# Memo: thickness of a film with (110) faces needed to reach a target electron affinity for ZnBeO2 (I-42d)

To find the thickness of a film with (110) faces that brings the electron affinity of ZnBeO2 (I-42d) to 3.316 eV (within 0.005 eV), a series of HSE06@PBE calculations was run in GPAW. Before these calculations, all structures were relaxed using PBE. Only the following settings can be checked: 4.6, 6.1, 7.6 and 9.1 Å.

Run 1 was made at 9.1 Å and gave 3.360 eV. Too high at the extreme setting means every candidate left lies on one side of it. The next run uses 6.1 Å and returns 3.313 eV. Since this is within tolerance, the search ends after two runs.